A target transverse speed of sound in crystals of two elements

Which of these 12 crystals of two elements has a transverse speed of sound of 1.757 km/s, within 0.040 km/s? We'll check them one by one, using EAM in LAMMPS.

Here's the mean atomic mass of each candidate. That part is known already.

<table>
<tr><th>candidate</th><th>mean atomic mass (u)</th></tr>
<tr><td>Ni3Pd (P4/mmm)</td><td>71</td></tr>
<tr><td>Au5Mo (P-3m1)</td><td>180</td></tr>
<tr><td>NiCu4 (R-3m)</td><td>63</td></tr>
<tr><td>Ti3Ag5 (Amm2)</td><td>85</td></tr>
<tr><td>Fe4Pt (I4/mmm)</td><td>84</td></tr>
<tr><td>TiMo3 (P4/mmm)</td><td>84</td></tr>
<tr><td>Cu8Pt (I4/mmm)</td><td>78</td></tr>
<tr><td>Pd5Pt3 (R-3m)</td><td>140</td></tr>
<tr><td>TaFe3 (Fm-3m)</td><td>87</td></tr>
<tr><td>Co3Pd (R-3m)</td><td>71</td></tr>
<tr><td>CoPt (Pmma)</td><td>127</td></tr>
<tr><td>TiAg3 (P6_3/mmc)</td><td>93</td></tr>
</table>

Earlier results on crystals of two elements tell us something. Mean atomic masses and transverse speeds of sound mostly move in opposite directions there. A higher mean atomic mass points to a lower transverse speed of sound. That guides the search.

For Ni3Pd, the transverse speed of sound is 2.482 km/s. That's our starting point. Too high. So next we want a higher mean atomic mass. That's TiAg3, at 93 u. It gives 1.904 km/s. The value is too high, so we move to a higher mean atomic mass. We take CoPt (127 u) and get 1.769 km/s. That matches 1.757 km/s. This is the one. It took three runs.